### Searching crystals that contain carbon for a wanted density of states near the Fermi level

Among 13 crystals that contain carbon, the aim is one with a density of states near the Fermi level of 0.29 states/eV per atom, within 0.02 states/eV per atom. Candidates are calculated one after another with rev-vdW-DF2 in VASP 6.6.1.

The mean nearest-neighbour distance for each candidate, from earlier calculations:

| candidate | structure | mean nearest-neighbour distance (Å) |
|---|---|---|
| SiC | rock salt | 2.03 |
| Si2SnC | R3m | 2.11 |
| Tl4GeC2 | R3m | 2.53 |
| Ge2C3 | R3m | 1.81 |
| Te2C | CdI2 type | 2.49 |
| Nb2GaC | R3m | 2.35 |
| Te3SeC | Cm | 2.42 |
| Zr2GaC | P6_3/mmc | 2.47 |
| SiGe4C3 | P3m1 | 1.99 |
| SnC | rock salt | 2.39 |
| Nb3CN2 | I4/mmm | 2.18 |
| VInGeC | R3m | 2.32 |
| V2Ge2SnC | P3m1 | 2.26 |

In earlier results for crystals that contain carbon, the density of states near the Fermi level was mostly higher where the mean nearest-neighbour distance was larger. I took this as the guide for the search.

For VInGeC, the first candidate, the result is 0.34 states/eV per atom.

The result is above the target, so I took V2Ge2SnC, with a smaller mean nearest-neighbour distance of 2.26 Å. It gives 0.75 states/eV per atom.

Contrary to expectation from mean nearest-neighbour distance, the result for V2Ge2SnC lies further from the target. The search continues with another candidate. Since the value is too high, the next choice is Ge2C3, whose mean nearest-neighbour distance is smaller at 1.81 Å. The result is 0.13 states/eV per atom.

A linear estimate through the last two results puts the mean nearest-neighbour distance at about 1.93 Å. The nearest remaining crystal, SiGe4C3 at 1.99 Å, gives 0.22 states/eV per atom.

A straight line through the last two results puts the target at a mean nearest-neighbour distance of about 2.13 Å. Of those left, Si2SnC comes nearest (2.11 Å), and it gives 0.29 states/eV per atom.

This is the crystal I was looking for, so the search ends here.